Of 9 crystals of space group Imm2, which reaches a mean nearest-neighbour distance of 1.98 Å (tolerance 0.02 Å)? Each candidate is calculated in turn with PBE in GPAW. Known in advance for all candidates: the mean atomic mass.

| candidate | mean atomic mass (u) |
|---|---|
| SrHfAl2O6 | 41.61 |
| HfTaNb2MoC5 | 70.13 |
| AlGa2As3 | 65.20 |
| ZrSi4C5 | 26.36 |
| ZrTiPb2O6 | 64.95 |
| NbWC2 | 75.19 |
| Al2InAs3 | 65.59 |
| Cd3Te2Se | 111.90 |
| MgZn2O3 | 33.84 |

The choice of candidate relies on earlier results for crystals of space group Imm2, in which a higher mean atomic mass mostly came with a larger mean nearest-neighbour distance. Starting with ZrSi4C5, the mean nearest-neighbour distance comes out as 1.92 Å. Since the value is below the target, SrHfAl2O6 follows, with its higher mean atomic mass of 41.61 u. It gives 1.98 Å. This crystal is the one sought. Search complete.